Using PBE in VASP 6.6.1, I calculate the volume per atom of one candidate at a time until one of 11 crystals that contain lithium reaches 14.9 Å³, within 0.6 Å³.

The mean atomic mass of each candidate is already known and is listed below.

| candidate | structure | mean atomic mass (u) |
|---|---|---|
| Li5Ta3 | Im-3m | 72 |
| LiCl | P2_1 | 21 |
| Li2BeS2 | P3m1 | 17 |
| LiBe | P2_1/m | 8 |
| LiF | Cc | 13 |
| Li2O | I4/mmm | 10 |
| LiCl | rock salt | 21 |
| LiBiO | P6_3/mmc | 77 |
| LiH3 | Fm-3m | 2 |
| Li2YAl3 | P6/mmm | 31 |
| LiSb2 | Fddd | 83 |

Within crystals that contain lithium, the earlier data show that a higher mean atomic mass usually means a larger volume per atom. This guides which crystal I look at next. I start with LiBiO, whose volume per atom comes out as 16.8 Å³. Too high, so the next candidate should have a lower mean atomic mass. I pick Li5Ta3, with 72 u, which gives 15.3 Å³. With this crystal I have found the one with 14.9 Å³, after two runs in all.